Calculations with HSE06@PBE in GPAW 26.7.0 were performed for one candidate at a time, in order to identify among 8 films with (11-20) faces that contain iodine one whose ionisation energy is 5.647 eV, within 0.090 eV. The crystal structures had previously been relaxed with PBEsol.

The following table gives the band gap of the candidates, taken from earlier calculations.

```
candidate        crystal structure   film  band gap (eV)
KSr2AsI2(11-20)              P-6m2  4.5 Å           1.82
BaSrPI(11-20)                  R3m  6.9 Å           1.40
Cd2PI(11-20)                   R3m  8.7 Å           2.15
Zn2AsI(11-20)                 P3m1  6.2 Å           2.53
Ca2IN(11-20)                  R-3m  5.6 Å           1.53
Mg2AsI(11-20)                  R3m  4.4 Å           2.61
Zn2PI(11-20)                   R3m  8.1 Å           2.86
Ag2IBr(11-20)                  R3m  4.5 Å           3.24
```

Among films with (11-20) faces that contain iodine, a larger band gap has been found in earlier results to go mostly with a higher ionisation energy, and the choice of candidates was guided accordingly. For KSr2AsI2(11-20), the first candidate, the calculation gave 3.923 eV. As the value fell short of the target, Zn2PI(11-20), whose band gap is larger at 2.86 eV, was calculated next and gave 6.008 eV. Drawing a straight line through the last two results gives a band gap of about 2.68 eV. Calculation of Mg2AsI(11-20), the nearest remaining candidate at 2.61 eV, yielded 5.709 eV. This crystal was therefore identified as the one sought, after three runs.